Finding the biaxial strain in the (001) plane that gives AlGaS3 (Cc) a chosen mean nearest-neighbour distance

The question here is at which biaxial strain in the (001) plane the mean nearest-neighbour distance of AlGaS3 (Cc) reaches 2.2523 Å, within 0.0005 Å. We answer it with PET-OMat-S calculations in UPET. The available settings are limited to -1.5, -0.75, 0, +0.75 and +1.5 %.

At 0 %, the first calculation yields 2.2475 Å. Our current value is too low, and stretching a crystal usually moves its atoms apart. The search therefore moves to +1.5 %, which gives 2.2523 Å. This is close enough to the target, and no further runs are needed.